The task is to find the share of Sn replaced by Ge for which the lattice parameter a of SnO2 (rutile) equals 4.58 Å, allowing 0.02 Å. Runs are done with PBE in GPAW 26.7.0. Calculations are limited to the settings 0, 25, 50, 75 and 100 %.

At 100 % the result is 4.49 Å.

A value below the target at the end of the range leaves only one direction open. The run with 75 % comes next and gives 4.58 Å.

Inside the tolerance, so search finished. Total: two runs.